Adjusting the strain along [100] under uniaxial stress to set the band gap of YScTaNbO8 (P2)

For YScTaNbO8 (P2), we searched for the strain along [100] under uniaxial stress yielding a band gap of 3.644 eV within 0.006 eV, with each run calculated at the PBEsol level in CP2K 2026.2. The crystal structures used in these calculations had previously been relaxed at the r2SCAN level. Runs can be carried out only at 0, +1, +2 and +3 %, with no intermediate settings.

Starting at +3 %, we obtain 3.522 eV. With the first run placed at one end of the range of settings and its result too low, all remaining candidates lie on a single side. Among them, +2 % comes next, and it gives 3.560 eV. According to a linear estimate from the last two runs, the target is reached at about -0.2 %. At 0 %, the closest available setting, we find 3.640 eV. The result lies close enough to 3.644 eV to fall within the tolerance, and no further runs are needed.